**Finding the biaxial strain in the (0001) plane that gives Li2TaNbO6 (R3) a chosen strain normal to the plane**

At which biaxial strain in the (0001) plane does the strain normal to the plane of Li2TaNbO6 (R3) reach -0.808 %? We allow a tolerance of 0.100 % and find the answer with PBEsol calculations in VASP 6.6.1. Before we look for an answer, keep in mind that calculations can only be run at a fixed set of settings, namely -2, -1, +1 and +2 %.

The first run, at -1 %, gives 0.625 %. Let us use what we know from physics. The current value is too high, and a crystal that is stretched in a plane usually gets thinner across it. That points us toward +1 %, and the calculation gives -0.589 %. That step helped, but the target is still ahead. We continue in the same direction to +2 %, which gives -1.137 %. Between +1 % and +2 % there is no further setting to try, and the target of -0.808 % falls between their results. Since neither lies within the tolerance, no setting matches. Of the two, +1 % comes closest, giving -0.589 %. Joining the two results by a straight line, we would reach the target at about +1.4 %.